# Crystals of three elements with a given effective hole mass

Which of 9 crystals of three elements has an effective hole mass of 0.375 mₑ, within 0.030 mₑ? The effective hole mass is calculated for one candidate at a time with r2SCAN in VASP.

The table lists the band gap of each candidate as obtained in earlier calculations.

| candidate | structure | band gap (eV) |
|---|---|---|
| LuScS3 | Pnma | 2.0 |
| LiInO2 | I4_1/amd | 2.6 |
| Al5As2P3 | R3m | 1.6 |
| Na3NbS4 | I-43m | 2.1 |
| InAlSb2 | P-4m2 | 0.9 |
| Mg7SeS6 | Imm2 | 3.6 |
| HfSnO4 | R-3m | 2.9 |
| LiGaC | half-Heusler | 1.3 |
| MgCd2Te3 | P3m1 | 1.6 |

For crystals of three elements, earlier results indicate that the effective hole mass mostly rises with the band gap: a larger band gap usually means a larger effective hole mass. This informs the selection. The first candidate, HfSnO4, gives an effective hole mass of 1.097 mₑ. The value is too high. InAlSb2 is calculated next, because its band gap of 0.9 eV is smaller. The result is 0.124 mₑ. From the last two results, a linear estimate gives a band gap of about 1.4 eV. The closest candidate left is LiGaC (1.3 eV), which gives 0.277 mₑ. To raise the result, Al5As2P3, with a larger band gap of 1.6 eV, is calculated next: 0.379 mₑ. This crystal is therefore the one sought, and the search ends.